The question considered here is which of 9 crystals of two elements reaches an elastic constant C11 of 38.20 GPa to within 6.00 GPa. Calculations in the chgnet package with CHGNet 0.3.0 address it, candidate by candidate.

The mean nearest-neighbour distance of each candidate is known from earlier calculations and is listed in the following table.

| candidate | structure | mean nearest-neighbour distance (Å) |
|---|---|---|
| IrSn2 | fluorite | 2.78 |
| FeSi | P2_13 | 2.34 |
| PbTe | rock salt | 3.29 |
| OsSi | P2_13 | 2.41 |
| AlRu | CsCl type | 2.60 |
| HfCd2 | cubic Laves | 2.98 |
| ScPt | CsCl type | 2.86 |
| NbP | I4_1md | 2.55 |
| SiO2 | P4_2/mnm | 1.78 |

As earlier results for crystals of two elements show, those with a larger mean nearest-neighbour distance mostly have a lower elastic constant C11, and this relationship informs the order in which candidates are examined.

For FeSi, the first crystal considered, the elastic constant C11 comes out as 125.27 GPa. To lower the result, a candidate with a larger mean nearest-neighbour distance is selected, namely IrSn2 (2.78 Å). It yields 128.11 GPa. With IrSn2, the result diverged from the target in spite of the rule of thumb, which suggests that more than the mean nearest-neighbour distance is involved. To lower the result, a candidate with a larger mean nearest-neighbour distance is selected, namely PbTe (3.29 Å). It yields 40.79 GPa. With this result, the crystal sought has been found, the target of 38.20 GPa having been met after three runs.